### Finding the pressure at which Ca (fcc) reaches a given elastic constant C12

At which pressure does the elastic constant C12 of Ca (fcc) reach 19.5 GPa, within 0.9 GPa? Calculations with PBEsol in VASP answer this. The calculations are limited to 0, 1.5, 3 and 6 GPa.

First result: 15.6 GPa, at 0 GPa.
With the first run at an extreme setting and its value too low, the search can only continue to one side. 1.5 GPa gives 19.9 GPa.
That matches 19.5 GPa within tolerance, so the search stops here, after two runs.
By interpolation, the value 19.5 GPa itself lies at about 1.36 GPa.